# Search for a target band gap among crystals that contain indium

The question is which of 8 crystals that contain indium has a band gap of 0.587 eV, within 0.020 eV. The band gap is calculated with revPBE in GPAW, one candidate at a time. The crystal structures used in these calculations had previously been relaxed with PBEsol.

The table below gives the known mean atomic mass of every candidate.

```
candidate           mean atomic mass (u)
Ga2In2As3P (P3m1)                   78.1
GaInN2 (Cm)                         53.1
Ga4InN5 (R-3m)                      46.4
AlInCu2Se4 (I-4)                    73.1
InFe2 (Cmmm)                        75.5
Ga2InN3 (P-3m1)                     49.4
In2Cu (I4/mcm)                      97.7
Al4In8SbAsP10 (Cm)                  63.9
```

Earlier results for crystals that contain indium show that those with a higher mean atomic mass mostly have a smaller band gap, and this trend guided the choice.

The first candidate is GaInN2, whose band gap comes out as 0.564 eV.

As the value is below the target, Ga2InN3 is chosen next for its lower mean atomic mass of 49.4 u, and it gives 0.586 eV.

Its result meets the target of 0.587 eV within the tolerance, which identifies it as the crystal sought.